One candidate at a time, PBEsol calculations in GPAW give the formation energy of 9 crystals that contain titanium, until one reaches −3.258 eV/atom within 0.100 eV/atom. Below, the mean atomic mass is listed for each candidate. These values are already known.

| candidate | structure | mean atomic mass (u) |
|---|---|---|
| HfTi2MoSi4 | Pm | 60 |
| TiNbCN | I-4m2 | 42 |
| TiB2 | P6/mmm | 23 |
| LaTiO3 | R-3c | 47 |
| TiCoBi | half-Heusler | 105 |
| Zr2HfTiO8 | P-4m2 | 45 |
| TiAlMo2 | Heusler | 67 |
| Ti2NiSi | I-4m2 | 46 |
| Ba2CaTi4PbO12 | I4/mmm | 45 |

Earlier results for crystals that contain titanium show that those with a higher mean atomic mass mostly have a higher formation energy. This guides the choice among the candidates.

We begin with Zr2HfTiO8. Its formation energy comes out as −3.359 eV/atom. Since the value falls short of the target, LaTiO3 follows, with a higher mean atomic mass of 47 u. It yields −3.297 eV/atom. This result lies within the tolerance, which identifies the crystal being searched for.